Finding the pressure at which ZrTi2VSi4 (Pmmm) reaches a target lattice parameter c

The lattice parameter c of ZrTi2VSi4 (Pmmm) should come to 7.509 Å, within 0.004 Å. Calculations in VASP 6.6.1 with r2SCAN show at which pressure this happens. Runs are possible only at 0, 3, 6 and 12 GPa.

The first try uses 0 GPa and yields 7.585 Å.

Because pressure usually shortens the lattice parameters, a value that is too high calls for a step toward 6 GPa. That run yields 7.547 Å.

The last two runs, joined by a straight line, point to about 12.0 GPa. The next run, at 12 GPa, the nearest available setting, gives 7.509 Å.

The result is close enough to the target of 7.509 Å. The search stops here.